**Selecting a crystal from crystals that contain magnesium by its bulk modulus**

The bulk modulus of 13 crystals that contain magnesium is to be calculated with PET-OMat-S in UPET, one candidate at a time, until one meets 62.97 GPa within 5.00 GPa. The candidates and their mean nearest-neighbour distances, known from earlier calculations, are listed below.

```json
[
  {"candidate": "Mg2Re2O7 (Fd-3m)", "mean nearest-neighbour distance (Å)": 2.01},
  {"candidate": "MgGeN2 (I-42d)", "mean nearest-neighbour distance (Å)": 1.94},
  {"candidate": "MgTiBi2S6 (R3)", "mean nearest-neighbour distance (Å)": 2.52},
  {"candidate": "Mg3PbS4 (Pm-3m)", "mean nearest-neighbour distance (Å)": 2.75},
  {"candidate": "LiMg2 (P-62m)", "mean nearest-neighbour distance (Å)": 3.09},
  {"candidate": "KMgP (P4/nmm)", "mean nearest-neighbour distance (Å)": 2.91},
  {"candidate": "MgHg2Te2Se (Imm2)", "mean nearest-neighbour distance (Å)": 2.76},
  {"candidate": "Mg3Sn2PbSe6 (C2/m)", "mean nearest-neighbour distance (Å)": 2.85},
  {"candidate": "MgHfAg2Se4 (P-3m1)", "mean nearest-neighbour distance (Å)": 2.53},
  {"candidate": "Mg6TeSeS4 (P3m1)", "mean nearest-neighbour distance (Å)": 2.50},
  {"candidate": "Mg2ZnCdO4 (P3m1)", "mean nearest-neighbour distance (Å)": 2.02},
  {"candidate": "MgCd3SeS3 (P3m1)", "mean nearest-neighbour distance (Å)": 2.55},
  {"candidate": "Mg2Si2As3P (C2)", "mean nearest-neighbour distance (Å)": 2.39}
]
```

Previous results for crystals that contain magnesium suggest that their bulk modulus mostly falls as the mean nearest-neighbour distance rises, being lower where the mean nearest-neighbour distance is larger. This relation guided which candidates were tried.

We begin with MgTiBi2S6, which gives 53.17 GPa. The result is below the target, so Mg6TeSeS4, with a smaller mean nearest-neighbour distance of 2.50 Å, is calculated next and gives 47.48 GPa. With Mg6TeSeS4, the result moves away from the target despite the rule of thumb, so the mean nearest-neighbour distance is not the only factor. The search goes on. To raise the result, we choose a crystal with a smaller mean nearest-neighbour distance, Mg2Si2As3P at 2.39 Å, which gives 60.54 GPa. The search thus ends with this crystal as the one that was sought.